**Selecting among crystals of space group Pm that contain sulfur a crystal with a chosen minimum direct gap**

In this example we ask which of 10 crystals of space group Pm that contain sulfur has a minimum direct gap of 1.14 eV, within 0.04 eV. The minimum direct gap is calculated for one candidate at a time, using r2SCAN+D3(BJ) in VASP 6.6.1.

Before we begin, it is helpful to see the volume per atom of each candidate. The values in the table come from earlier calculations.

| candidate | volume per atom (Å³) |
|---|---|
| WMoTeS3 | 20.0 |
| ZrTiS6 | 19.6 |
| PtSnSe3S | 22.8 |
| Au2C2SN2O | 17.4 |
| Mo4Te3SeS4 | 21.4 |
| ZrPtSe2S2 | 21.8 |
| Al2Ga6Te3Se3S2 | 26.0 |
| Hf2TeSe2S | 26.1 |
| WSeS | 19.3 |
| Mo4Te6SeS | 23.7 |

It helps to know a trend seen in earlier results for crystals of space group Pm that contain sulfur: a larger volume per atom usually comes with a smaller minimum direct gap. We rely on this trend when picking candidates.

A first calculation is made for WSeS. The result is 1.36 eV. The result lies above the target. We therefore turn to WMoTeS3, which has a larger volume per atom of 20.0 Å³, and obtain 1.66 eV. This is a step in the wrong direction, although the rule of thumb suggested otherwise. The volume per atom is clearly not all that counts, as the case of WMoTeS3 shows. We are above the target, so we look for a larger volume per atom. The choice falls on PtSnSe3S, with 22.8 Å³, which gives 1.02 eV. From a straight line through the last two results we estimate a volume per atom of about 22.3 Å³. The best match among the remaining crystals is ZrPtSe2S2 (21.8 Å³), for which we find 0.91 eV. Against our expectation, ZrPtSe2S2 takes us further from the target. Evidently the volume per atom does not determine the result on its own. Since the value is too low, the next candidate should have a smaller volume per atom. We take Mo4Te3SeS4 (21.4 Å³) and find 1.17 eV. Since the value lies within the tolerance, this is the crystal we set out to find. In total the search required five runs.